**Pressure as a control parameter for the mean nearest-neighbour distance of SnPb2Se3 (P-3m1)**

For SnPb2Se3 (P-3m1), the pressure is sought at which the mean nearest-neighbour distance comes to 2.982 Å, with a tolerance of 0.003 Å. Each run is an r2SCAN calculation in the unnamed plane-wave code. Calculations are available only at 0, 1, 2, 3 and 4 GPa.

Beginning at 3 GPa, the calculation returns 2.999 Å.

So far the value is too high. It is known that pressure usually brings the atoms closer together. The next run accordingly used 4 GPa and obtained 2.984 Å.

This lies within the tolerance, and the search ends after two runs.